**Selection of films with (11-20) faces that contain arsenic by ionisation energy**

Which of 9 films with (11-20) faces that contain arsenic has an ionisation energy of 5.10 eV, within 0.02 eV? The ionisation energy is calculated for one candidate at a time with PBEsol in the unnamed plane-wave code. For each candidate, the band gap is known from earlier calculations. The values follow.

| candidate | crystal structure | film | band gap (eV) |
|---|---|---|---|
| Ga2BSbAs2(11-20) | P3m1 | 7.8 Å | 0.62 |
| AlIn2Sb2As(11-20) | P3m1 | 4.4 Å | 1.34 |
| Al2InAsP2(11-20) | P3m1 | 10.0 Å | 0.93 |
| AlInAs2(11-20) | R3m | 6.2 Å | 0.37 |
| AlGa4As5(11-20) | R3m | 6.0 Å | 0.16 |
| Ga4InAs5(11-20) | R3m | 4.1 Å | 1.51 |
| AlIn4As2P3(11-20) | R3m | 4.2 Å | 1.73 |
| AlGaAsN(11-20) | P3m1 | 8.8 Å | 0.46 |
| Cd4As2S(11-20) | P3m1 | 4.4 Å | 1.80 |

Earlier results for films with (11-20) faces that contain arsenic show that a larger band gap mostly goes with a higher ionisation energy. This guides the choice of candidates.

The first run is for AlIn4As2P3(11-20). Its ionisation energy is 5.41 eV.

Above the target. The search turns to Al2InAsP2(11-20), whose band gap is 0.93 eV, a smaller value. Its result is 5.44 eV.

The result for Al2InAsP2(11-20) moved away from the target, against the rule of thumb. The band gap is not all that counts. As the last result was too high, the search moved to a smaller band gap and took AlInAs2(11-20) (0.37 eV), giving 5.18 eV.

By a straight line through the last two results, the target lies at a band gap of about 0.20 eV. Among those not yet calculated, AlGa4As5(11-20) is closest, with 0.16 eV. Its result is 5.08 eV.

That is close enough to 5.10 eV. This crystal is the one looked for.